We look for the strain along [0001] under uniaxial stress that gives AgPt (WC type) a volume per atom of 16.45 Å³, to within 0.01 Å³, using PET-OMat-S in UPET. We can run the calculations only at 0, +0.75, +1.5 and +2.25 %.

Starting point 0 %. Result: 16.43 Å³. The value so far is too low. Since stretching a crystal usually gives it more volume, the next run moves to +1.5 %, which gives 16.56 Å³.

The runs at 0 % and +1.5 % enclose the target. At +0.75 %, between the two, we obtain 16.49 Å³. No setting meets the target. The neighbouring settings 0 % and +0.75 % bracket 16.45 Å³, yet both miss the tolerance. 0 % comes closest at 16.43 Å³, and linear interpolation puts the target near +0.25 %.